The shear modulus of crystals that contain oxygen: a targeted search

The target is a shear modulus of 92.2 GPa, within 3.0 GPa, among 8 crystals that contain oxygen. The shear modulus is obtained for one candidate at a time from MACE-MPA-0 calculations in MACE.

The following table lists the formation energy of the candidates, taken from earlier calculations.

\begin{tabular}{lr}
\hline
candidate & formation energy (eV/atom) \\
\hline
HfSiSn2O8 (C2/m) & -2.445 \\
MgZnO2 (Cmmm) & -2.145 \\
KLaTi2O6 (P4/mmm) & -3.201 \\
Zn5CuO6 (P3m1) & -1.392 \\
NaLu2AgO4 (I-4m2) & -2.683 \\
HfO2 (Pbca) & -3.726 \\
AlCuO2 (P6\_3/mmc) & -2.206 \\
Mg3Cd4O7 (R3m) & -1.781 \\
\hline
\end{tabular}

Among crystals that contain oxygen, a higher formation energy has mostly gone with a lower shear modulus in earlier results, and the search makes use of this. The first candidate is HfSiSn2O8, whose shear modulus comes out as 102.8 GPa. With the value too high, MgZnO2 is chosen next for its higher formation energy of -2.145 eV/atom. Its result is 29.0 GPa. A straight line through the last two results puts the target at a formation energy of about -2.402 eV/atom. AlCuO2 comes nearest among those left, at -2.206 eV/atom. It gives 73.9 GPa. After three runs, no crystal satisfying the criterion has been found. The results obtained and the rule that directed the search indicate a formation energy in the range from -2.445 eV/atom to -2.206 eV/atom for the wanted crystal. No candidate that has not yet been tried lies in this range. The nearest value recorded is 102.8 GPa, for HfSiSn2O8.